Step by step: setting the electron affinity of SiO2 (P3_221) with the thickness of a film with (0001) faces

At which thickness of a film with (0001) faces does the electron affinity of SiO2 (P3_221) reach 4.05 eV? We allow a tolerance of 0.01 eV and find the answer with HSE06@PBE calculations in GPAW. These calculations did not relax the structures themselves. The structures had already been relaxed with PBEsol. The settings available to us are limited to 7.3, 9.1, 10.9 and 12.7 Å, so the search has to stay within these values.

To start, we run the calculation at 12.7 Å. It gives 4.03 eV. A value that is too low at an extreme setting narrows the search a good deal: only the settings on one side are left. Following this, we move on to 9.1 Å. The calculation gives 4.10 eV. The target lies between the results at 9.1 Å and 12.7 Å, so the next run is at 10.9 Å, which lies between them. It gives 4.06 eV. We have reached 4.05 eV within the tolerance, and the search ends here.